The question is at which biaxial strain in the (10-10) plane the volume per atom of Ag (hcp) reaches 16.91 Å³, within 0.03 Å³. I answer it with EAM calculations in LAMMPS. Only the following settings can be run: -1.2, 0, +1.2 and +2.4 %.

My first setting was 0 %, which gives 17.10 Å³. The value so far is too high. Since stretching a crystal usually gives it more volume, I moved to −1.2 %, which gave 16.90 Å³. −1.2 % meets the target with 16.90 Å³, so the search ends after two runs.